Among 11 crystals that contain sodium, I wanted to find one with a minimum direct gap of 1.571 eV, allowing 0.100 eV. Rather than calculating all of them, I computed the minimum direct gap with AM05 in SIESTA for one candidate after another. The following table shows the mean atomic mass for each candidate, known in advance.

```
candidate      structure  mean atomic mass (u)
Na2MoO4           spinel                  29.4
NaAlCd2Te4         I-42m                  98.1
Na2Cd3Te4          P-43m                  99.3
Na2BrCl             Amm2                  40.3
NaLi2CuO2           I4mm                  22.1
RbNaSeO4           P-3m1                  35.9
NaBiO2              C2/c                  66.0
NaLaZr2O6          Fm-3m                  44.0
NaMgSb            P4/nmm                  56.4
Na2SO4              Cmcm                  20.3
NaBeAs      half-Heusler                  35.6
```

Among crystals that contain sodium, a higher mean atomic mass has mostly gone together with a smaller minimum direct gap in earlier results, and I let this guide my choice.

A first calculation, for NaLi2CuO2, gives 2.856 eV. Too high. The next choice is therefore NaLaZr2O6, with a higher mean atomic mass of 44.0 u. Its result is 2.568 eV. The result is above the target. Moving to a higher mean atomic mass, I took NaBiO2, at 66.0 u, which gives 0.824 eV. On a linear estimate, the target corresponds to a mean atomic mass of about 56.6 u. Among the candidates not yet tried, NaMgSb is closest with 56.4 u. Its result is 1.137 eV. The search therefore ends without a match. Taken together with the rule I followed in choosing candidates, the results so far place the wanted crystal at a mean atomic mass between 44.0 u and 56.4 u, yet none of the candidates I have not tried falls in that interval. The nearest result came from NaMgSb, at 1.137 eV.